Target: a band gap of 4.881 eV (within 0.100 eV) among 10 crystals of space group C222. Candidates are calculated one at a time with revTPSS using VASP. Before these calculations, all structures had been relaxed with PBEsol.

Candidates listed with their known mean atomic mass:

```json
[
  {"candidate": "Y3AlGa4N8", "mean atomic mass (u)": 42.79},
  {"candidate": "Y3AlGa2In2N8", "mean atomic mass (u)": 48.43},
  {"candidate": "Si2GeO6", "mean atomic mass (u)": 24.98},
  {"candidate": "HfTi2GeO8", "mean atomic mass (u)": 39.57},
  {"candidate": "Y3AlIn4N8", "mean atomic mass (u)": 54.06},
  {"candidate": "HfTi2SiO8", "mean atomic mass (u)": 35.86},
  {"candidate": "TaNb3O8", "mean atomic mass (u)": 48.97},
  {"candidate": "Y3AlGaIn3N8", "mean atomic mass (u)": 51.25},
  {"candidate": "Y3AlGa3InN8", "mean atomic mass (u)": 45.61},
  {"candidate": "W2MoSi6", "mean atomic mass (u)": 70.24}
]
```

The candidates are crystals of space group C222. Earlier results for crystals of space group C222 indicate that a higher mean atomic mass mostly comes with a smaller band gap, and this guides which candidate is tried.

1. The search begins with Y3AlGa3InN8, whose band gap comes out at 1.760 eV.
2. Too low: the search moves to a lower mean atomic mass, choosing Si2GeO6 (24.98 u). The result is 4.911 eV.

With this result the crystal meets the target of 4.881 eV, after two runs in all.